**Setting the biaxial strain in the (001) plane to get the target minimum direct gap for Y2Si2O7 (C2/m)**

To see where the minimum direct gap of Y2Si2O7 (C2/m) comes to 4.98 eV within 0.02 eV, I varied the biaxial strain in the (001) plane and calculated each case with PBEsol in Quantum ESPRESSO. I can't choose the setting freely. The runs can be done at -1.5, 0, +1.5 and +3 % and at no other values.

I started at 0 % and got 4.85 eV.
This was too low. To see which way the value moves, I ran +1.5 % as well and got 4.69 eV.
A straight line through the last two runs reaches the target at about −1.2 %. The nearest setting I could use was −1.5 %, and it gave 4.99 eV.
This is close enough to 4.98 eV, and the search ended with that run.